## A target ionisation energy and where to find it among films that contain calcium

Here 11 films that contain calcium are checked one at a time for an ionisation energy of 6.20 eV, to within 0.10 eV, using PBEsol in the unnamed code.

Here is the mean nearest-neighbour distance of each candidate, from earlier calculations.

```
candidate        crystal structure    film  mean nearest-neighbour distance (Å)
Ca2SF2(11-20)                P-3m1   9.7 Å                                 2.37
CaSnO3(11-20)                  R-3   8.3 Å                                 2.08
Ca2Ge3O8(110)                 C2/m  15.4 Å                                 1.90
Ca2SnO4(100)                  Pbam   5.7 Å                                 2.11
SrCaTi2O6(100)               I-42m   8.1 Å                                 1.98
Ca3CdO4(110)                P4/mmm   4.8 Å                                 2.30
Ca2BrCl3(11-20)              P-6m2   9.4 Å                                 2.65
Ca2PtO4(100)                  Pbam   8.6 Å                                 2.08
Sr2Ca2Bi2O(100)               Imm2   4.8 Å                                 2.68
CaFeSO(11-20)               P6_3mc   7.5 Å                                 2.01
SrCaSbI(110)                P4/mmm   6.6 Å                                 3.17
```

We can use a trend seen before in films that contain calcium: a larger mean nearest-neighbour distance mostly comes with a lower ionisation energy. It points to the next candidate.

The first candidate is CaFeSO(11-20). Its ionisation energy comes out at 3.71 eV.

Since the result is too low, we turn to Ca2Ge3O8(110), which has a smaller mean nearest-neighbour distance (1.90 Å). It gives 6.65 eV.

The linear estimate is a mean nearest-neighbour distance of about 1.92 Å. SrCaTi2O6(100), whose mean nearest-neighbour distance is 1.98 Å, comes nearest and gives 6.20 eV.

This is the crystal we were looking for, so the search stops here.